To determine the strain along a shortest lattice vector under uniaxial stress at which InS (single layer) attains an ionisation energy of 6.79 eV, within 0.01 eV, a series of HSE06@PBE calculations was carried out in GPAW 26.7.0. The underlying structures are those obtained from an earlier relaxation with PBEsol. Calculations are available only at 0, +1.5, +3 and +4.5 %, so the search is confined to these settings.

The search begins at 0 %, where the value is 6.92 eV. With the first run placed at one end of the range of settings and its result too high, the remaining candidates all lay on one side, and the following run, at +3 %, gave 6.83 eV. From the last two runs, a linear estimate puts the target at roughly +4.3 %. The closest setting that can be used is +4.5 %, where the value is 6.79 eV. This is close enough to the target of 6.79 eV, and the search ended after three runs.